# Adjusting the strain along [0001] under uniaxial stress to reach a required net spin moment per atom of LuFe6Si3Ge3 (P-6m2)

The aim is to find the strain along [0001] under uniaxial stress that brings the net spin moment per atom of LuFe6Si3Ge3 (P-6m2) to 0.569 μB, with a tolerance of 0.004 μB. Runs were done with PBEsol in GPAW 26.7.0. Runs can only be performed at the following settings: 0, +0.8, +1.6 and +2.4 %.

A first calculation was made at 0 %, giving 0.508 μB. +1.6 % was taken next, giving 0.567 μB. This follows because the first run, made at an extreme setting, was too low, so only settings on one side were left. With this, the tolerance is satisfied and the search was stopped.